The aim is to find which of 13 crystals of three elements has a density of 6.30 g/cm³, within 0.09 g/cm³. The density is calculated with SevenNet-0 in SevenNet 0.13.0, one candidate at a time. For all candidates, the mean atomic mass is known in advance, as shown below.

| candidate | structure | mean atomic mass (u) |
|---|---|---|
| SrZrC4 | C2/m | 38 |
| SrSO3 | P2_1/m | 34 |
| Zr10Al3As3 | P-62m | 76 |
| PbAs2O6 | P-31m | 50 |
| YAlO3 | P6_3/mmc | 33 |
| Sc2AlN3 | C2/m | 26 |
| Cu2AsBr | P3m1 | 70 |
| GaCuO2 | P3m1 | 41 |
| Al4Ni3Cu | P4/mmm | 43 |
| GePb3Te4 | P4/mmm | 151 |
| Ca3Ta2O8 | R-3m | 47 |
| Be2AlNi3 | P-3m1 | 37 |
| ZrSiC2 | P3m1 | 36 |

Earlier results for crystals of three elements show that those with a higher mean atomic mass mostly have a higher density. This trend guides the choice of the next candidate.

The search starts with Be2AlNi3. Its calculated density is 6.11 g/cm³. To raise the value toward the target, we move to a higher mean atomic mass with Al4Ni3Cu, whose mean atomic mass is 43 u. Its result is 5.81 g/cm³. The result for Al4Ni3Cu moved away from the target, contrary to the rule of thumb, so the mean atomic mass is evidently not all that counts. The search continues. Since the last result is too low, PbAs2O6 is chosen next for its higher mean atomic mass of 50 u. The calculation gives 6.30 g/cm³. The result falls within the tolerance, so this crystal is the one sought, found after three runs.